### Finding the biaxial strain in the (0001) plane that gives BeTe (wurtzite) the wanted density

The question is at which biaxial strain in the (0001) plane the density of BeTe (wurtzite) reaches 5.02 g/cm³, within 0.01 g/cm³. I answer it with vdW-DF-cx calculations in SIESTA 5.4.2. The settings open to me are -1.5, -0.75, 0, +0.75 and +1.5 %. Nothing in between can be run.

Starting point: +1.5 %, with a result of 4.97 g/cm³. Status: the value is too low. From physics, stretching a crystal usually lowers its density. I therefore ran +0.75 % next, which returned 5.02 g/cm³. This value is acceptable, and I stopped the search.